At which biaxial strain in the (001) plane does the mean nearest-neighbour distance of Li6AsClO5 (F-43m) reach 1.9349 Å, within 0.0005 Å? Calculations with PBEsol in Quantum ESPRESSO 7.5 answer this. We can compute the crystal only at 0, +0.75, +1.5 and +2.25 %.

At 0 %, the calculation returns 1.9312 Å. The current value is too low. It is known that stretching a crystal usually moves its atoms apart, so the search shifts to +1.5 % and finds 1.9382 Å. A linear estimate from the last two results points to about +0.79 %. We run the closest setting, +0.75 %, and get 1.9347 Å. This result lies close enough to the target of 1.9349 Å, and the search ends after three runs.